## A crystal with a set Young's modulus among crystals of two elements

Target: a Young's modulus of 255.18 GPa, within 20.00 GPa. Candidates: 11 crystals of two elements. Method: LDA in VASP, one candidate per run. Earlier calculations give the volume per atom of each candidate:

| candidate | structure | volume per atom (Å³) |
|---|---|---|
| LiFe3 | Cu3Au type | 10.12 |
| MoSe2 | P6_3/mmc | 19.46 |
| Si3Sn | R-3m | 22.82 |
| MgTl | CsCl type | 22.80 |
| SiGe9 | I-4m2 | 21.94 |
| Cu2O | Pn-3m | 12.19 |
| MoAs | I4_1md | 15.69 |
| RuSi | P2_13 | 12.75 |
| NbO | Pm-3m | 12.32 |
| WC | WC type | 10.20 |
| MnNi2 | CdI2 type | 10.00 |

For crystals of two elements, earlier results show volume per atom and Young's modulus mostly moving in opposite directions. A larger volume per atom therefore points to a lower Young's modulus.

For RuSi, the first candidate, the Young's modulus comes out as 287.19 GPa.

Above the target. Next is MoAs, whose volume per atom is larger at 15.69 Å³, giving 245.59 GPa.

This is the crystal the search was looking for.